Matching a set ionisation energy within films with (100) faces

One candidate at a time, the ionisation energy of 11 films with (100) faces is calculated with PBEsol in CP2K 2026.2 until one comes to 7.426 eV, within 0.100 eV. Geometries were taken from a prior relaxation with r2SCAN.

The band gap of each candidate is known from previous calculations:

| candidate | crystal structure | film | band gap (eV) |
|---|---|---|---|
| MgTaNbO6(100) | P-42_1m | 9.5 Å | 2.8 |
| GeSnO4(100) | I-4m2 | 5.9 Å | 1.2 |
| Ga5As3P2(100) | Imm2 | 7.9 Å | 1.1 |
| ZrHf3O8(100) | Cmmm | 6.8 Å | 3.9 |
| Sr2TaGaO6(100) | I4/m | 5.5 Å | 3.4 |
| BaCdAsF(100) | P4/nmm | 4.4 Å | 0.8 |
| Ga2AsN(100) | Pmn2_1 | 5.4 Å | 0.9 |
| Ga3As2P(100) | I-4m2 | 4.0 Å | 1.5 |
| Ba2SnPbO6(100) | I4/m | 8.9 Å | 0.3 |
| Al2InSb3(100) | I-4m2 | 8.9 Å | 0.7 |
| Si2GeSnC2(100) | I-4m2 | 3.5 Å | 0.4 |

Earlier results for films with (100) faces show that those with a larger band gap mostly have a higher ionisation energy. This guides the choice.

The search starts with Al2InSb3(100), which gives 4.733 eV. The result falls short of the target. Next is a crystal with a larger band gap, Sr2TaGaO6(100) (3.4 eV), which gives 4.910 eV. To bring the value up, ZrHf3O8(100) is taken next, with a larger band gap of 3.9 eV. It gives 7.431 eV. This crystal meets the criterion, so no further candidates are checked.